The biaxial strain in the (110) plane at which the density of BaSrHf2O6 (I-42m) comes to 7.724 g/cm³, within 0.020 g/cm³, is sought. Calculations were performed with PBE in CP2K. No settings other than -2, -1, 0, +1 and +2 % were considered in the calculations.

A first run is made at −1 %. It gives 7.957 g/cm³.
The next run used +1 %, which gave 7.728 g/cm³. This setting was chosen on the side indicated by physics, since stretching a crystal usually lowers its density and the preceding value was too high.
The target 7.724 g/cm³ is thereby reached within the tolerance, and no further runs were made.